The question for ZrTiSi3Ge (C2) is at which strain along [001] under uniaxial stress its volume per atom reaches 15.29 Å³, within 0.02 Å³. We answer it with LDA calculations in CP2K 2026.2. We can run the calculation at 0, +1.2, +2.4 and +3.6 %, but not at settings between these values.

The search begins at 0 %, with a result of 15.17 Å³. Our current value was too low. Physics helps here: stretching a crystal usually gives it more volume. That fixes the side of the next setting, +2.4 %, and the run there gave 15.39 Å³.

A linear estimate from the two most recent runs gives about +1.3 %. The nearest available setting is +1.2 %, which yields 15.28 Å³. That meets the target of 15.29 Å³ within the tolerance, which ends the search after three runs.

For reference, all of these runs are collected in the following table in the order they were carried out.

```
strain (%)  volume per atom (Å³)
0                          15.17
2.4                        15.39
1.2                        15.28
```